We have 14 crystals of space group P4/nmm and want one whose density is 4.6 g/cm³, give or take 0.2 g/cm³. We calculate the density for one candidate after another with PBE in VASP.

Here is the mean atomic mass for all the candidates, known before we begin:

| candidate | mean atomic mass (u) |
|---|---|
| RhIr | 148 |
| AlAg | 67 |
| PrIO | 95 |
| CsLiBrCl | 64 |
| LiLaSO | 48 |
| CoAg | 83 |
| Al4CuRu | 45 |
| SrIBr | 98 |
| ZrSO | 46 |
| TiNiGe | 60 |
| SrTiBePb2 | 112 |
| FeSbAsS | 71 |
| LiLaBi2 | 141 |
| LiCoAs | 47 |

Among crystals of space group P4/nmm, a higher mean atomic mass mostly goes with a higher density, judging by earlier results. That guides our choice here.

We start with FeSbAsS, and its density comes out at 5.8 g/cm³. That lands too high. We choose TiNiGe, which has a lower mean atomic mass of 60 u, and get 7.0 g/cm³. Here TiNiGe pulls us away from the target, contrary to what mean atomic mass suggests. So mean atomic mass is not all that matters, and we continue. Since we're above the target, we try Al4CuRu, with its lower mean atomic mass of 45 u. It gives 4.5 g/cm³. Here we find it: this is the crystal we are after.